Calculations with LDA in SIESTA are made one candidate at a time to find which of 13 crystals of space group Cm has a mean nearest-neighbour distance of 2.52 Å, within 0.03 Å.

The mean atomic mass of each candidate is already known and is listed below.

| candidate | mean atomic mass (u) |
|---|---|
| Nb2W2TeSe7 | 103 |
| AlB2N3 | 15 |
| Hf2SeS3 | 89 |
| HfNbSn2Te8 | 127 |
| Mg2SnSe2O2 | 51 |
| Y3Sc2Al3N8 | 34 |
| Mo2SeS3 | 61 |
| TaNb5W6 | 146 |
| Rb3Ge3I6Br2Cl | 95 |
| YGaN2 | 47 |
| Zr2SeS3 | 60 |
| Mg3HgO4 | 42 |
| Ti2SeS3 | 45 |

As a guide, earlier data on crystals of space group Cm show that the mean nearest-neighbour distance is mostly larger for those whose mean atomic mass is higher.

The first candidate is Mo2SeS3, with a calculated mean nearest-neighbour distance of 2.41 Å.

Since the value falls short of the target, a crystal with a higher mean atomic mass is chosen next. This is Hf2SeS3, at 89 u, which gives 2.53 Å.

This lies inside the tolerance, which identifies this crystal as the one sought.